Among crystals that contain titanium: which crystal has the formation energy we need

Our candidates are 11 crystals that contain titanium. The goal is a formation energy of −0.2044 eV/atom, within 0.0400 eV/atom. Each calculation uses PET-OMat-S in UPET 0.3.1 and covers one crystal. First, the mean nearest-neighbour distance of every candidate. Earlier calculations give these values:

```
candidate             mean nearest-neighbour distance (Å)
TiAl (P4/nmm)                                        2.83
TiAl5Cu (P4/mmm)                                     2.58
TiNi4W (F-43m)                                       2.49
Ti4Ta2CrAlC4 (P-6m2)                                 2.25
HfTi2N3 (P-3m1)                                      2.17
TiSi2 (Cmcm)                                         2.50
TiNb3N4 (Pmm2)                                       2.19
TiV3Mo8 (P-4m2)                                      2.73
SrTiNi2P2 (R3m)                                      2.40
Ti2TaRu3Ge3 (Amm2)                                   2.55
Ti3Ni4Si (Pm)                                        2.44
```

Earlier results for crystals that contain titanium show that those with a larger mean nearest-neighbour distance mostly have a higher formation energy. We use this to guide the choice.

We begin with HfTi2N3 and get −1.7744 eV/atom. The result is too low. We move to a larger mean nearest-neighbour distance and take TiV3Mo8 (2.73 Å). It gives 0.2738 eV/atom. Draw a straight line through the last two results. It reaches the target near a mean nearest-neighbour distance of 2.60 Å. The closest remaining candidate is TiAl5Cu (2.58 Å), and it gives −0.2303 eV/atom. The search is over after three runs: this crystal is the one we were looking for.